Tuning the volume per atom of MgSiP2 (I-42d) by biaxial strain in the (001) plane

Using UPET with PET-OMAD-S, we searched for the biaxial strain in the (001) plane that brought the volume per atom of MgSiP2 (I-42d) to 20.595 Å³, within a tolerance of 0.010 Å³. Only the settings -1.5, 0, +1.5 and +3 % were available for the calculations.

The search began at 0 %, which gave 20.713 Å³. The next step followed from the fact that stretching a crystal usually gives it more volume. Given that the value so far was too high, −1.5 % was evaluated and produced 20.596 Å³. The target of 20.595 Å³ was thus met within the tolerance, and no further runs were made.